Among 14 crystals of three elements, I looked for one with a band gap of 6.9 eV within 0.2 eV, calculating the band gap with PBE0 in VASP for one candidate at a time. For the geometries, I used structures relaxed beforehand with a different method, LDA. The candidates and their known mean atomic masses are shown in the table below.

```
candidate  structure  mean atomic mass (u)
Mg2TiO4       P4_122                    23
TiSi2O6         C222                    22
GePbSe3           Cm                   103
GaInAs2        P-4m2                    84
GaIn2P3           Cc                    65
AlCuO2          R-3m                    31
Ba2Se3S           Pc                    91
ZnGeP2         I-42d                    50
ZrGe5N8         R-3m                    40
Sc2Si2O7        C2/m                    23
BaTiO3          P4mm                    47
Ba4Se3S5          P1                    79
Si14SnC        P-42m                    33
Mg3TeS2         P3m1                    44
```

Among crystals of three elements, a higher mean atomic mass has in earlier calculations mostly gone together with a smaller band gap, and I relied on this to choose the next candidate.

I started the search with Mg3TeS2, whose band gap came out as 2.9 eV. The value falls short of the target. I therefore chose a candidate with a lower mean atomic mass, namely TiSi2O6 (22 u), and obtained 6.9 eV. This matches the target of 6.9 eV within the tolerance, so the search ended here after two runs.